### The biaxial strain in the (0001) plane needed for a chosen maximum zone-centre phonon frequency without LO shift in CdCl2 (R-3m)

The question is at which biaxial strain in the (0001) plane the maximum zone-centre phonon frequency without LO shift of CdCl2 (R-3m) reaches 227.8 cm⁻¹, within 0.4 cm⁻¹. We answer it with r2SCAN+D3(BJ)-ATM calculations in the unnamed code. Any run has to use one of -1, 0, +1 and +2 %. Settings in between are not available.

Run one, at 0 %: 230.2 cm⁻¹. Too high, and with a single point the direction is unclear. A second run at +2 % gives 224.9 cm⁻¹.

A straight line through the last two runs reaches the target at about +0.9 %. The nearest available setting is +1 %, and it gives 227.5 cm⁻¹. That lands within the tolerance around the target 227.8 cm⁻¹, and we stop.